Screening crystals that contain tin for a target maximum zone-centre phonon frequency without LO shift

Aim: find among 10 crystals that contain tin one whose maximum zone-centre phonon frequency without LO shift is 319.9 cm⁻¹, within 30.0 cm⁻¹. Candidates are run one by one with MACE-MPA-0 in MACE. From earlier work, the mean nearest-neighbour distance of each candidate is as follows.

| candidate | mean nearest-neighbour distance (Å) |
|---|---|
| HgSnSe2 (R-3m) | 2.9563 |
| Sn3P4 (P-43m) | 2.5629 |
| SnPb4Te2Se3 (R3m) | 3.1435 |
| Cd4SnS5 (R-3m) | 2.7695 |
| CdSn2Pb3Te6 (Amm2) | 3.1351 |
| ZrSn2Pb3O9 (P-3m1) | 2.2123 |
| Ti2SnN2O (I4mm) | 2.0682 |
| BaSrSn (Imm2) | 3.4889 |
| HfAl2SnO6 (R3) | 1.9799 |
| GeSnO3 (Cm) | 1.9101 |

Among crystals that contain tin, a larger mean nearest-neighbour distance has mostly gone with a lower maximum zone-centre phonon frequency without LO shift in earlier results. The search uses this as a guide. Starting with HfAl2SnO6: 695.7 cm⁻¹. That is too high, so a crystal with a larger mean nearest-neighbour distance is next: Cd4SnS5, whose mean nearest-neighbour distance is 2.7695 Å. It gives 249.4 cm⁻¹. The last two results, joined by a straight line, point to a mean nearest-neighbour distance of about 2.6448 Å. Running Sn3P4 (2.5629 Å), the nearest remaining, gives 303.4 cm⁻¹. This crystal is the one sought, and the search ends.